**Sb2Te2Se (R-3m): setting the density by share of Sb replaced by Bi**

At which share of Sb replaced by Bi does the density of Sb2Te2Se (R-3m) reach 6.974 g/cm³, within 0.070 g/cm³? Calculations with HSE06+D3 in VASP 6.6.1 answer this. At settings other than 0, 25, 50, 75 and 100 %, no runs can be done.

The search begins at 25 %, with a result of 6.663 g/cm³. One point cannot show which way raises the value, so a second run is made at 0 %: 6.312 g/cm³. Drawing a straight line through the last two points puts the target near 47 %, so 50 % comes next and gives 7.002 g/cm³. This falls within the tolerance, so the search for 6.974 g/cm³ ends with three runs.